We wish to know the strain along [100] under uniaxial stress at which the mean nearest-neighbour distance of Zn7Se6S (Imm2) comes to 2.4218 Å, give or take 0.0010 Å. Calculations with Stillinger-Weber, carried out in LAMMPS 22 Jul 2025, will settle the question. It should be borne in mind that the computations are limited to -1.2, 0, +1.2 and +2.4 %.

At +2.4 % the calculation gives 2.4301 Å. Our value is too high at this stage. Since stretching a crystal usually moves its atoms apart, the next setting to try is 0 %, and it gives 2.4252 Å. The straight line through the last pair of points crosses the target at about −1.7 %, so the next run is at −1.2 %, the nearest setting. It yields 2.4199 Å. Between −1.2 % and 0 % there are no further settings, and although their results straddle 2.4218 Å, neither is close enough. We report −1.2 % as the closest, at 2.4199 Å. Drawing a straight line between the two results, the target would be met at about −0.8 %.